For Mo2SeS3 (P3m1), the strain along [1-100] under uniaxial stress is sought at which the volume per atom comes to 19.01 Å³, with a tolerance of 0.03 Å³. Each run uses rev-vdW-DF2 as implemented in CP2K 2026.2. The available runs are restricted to the settings -3, -1.5, 0, +1.5 and +3 %.

A first calculation at 0 % gives 18.67 Å³.

As the current value is too low and stretching a crystal usually gives it more volume, the search moves to +3 %. The result there is 19.00 Å³.

The result agrees with the target of 19.01 Å³ within the tolerance, so no further run is needed.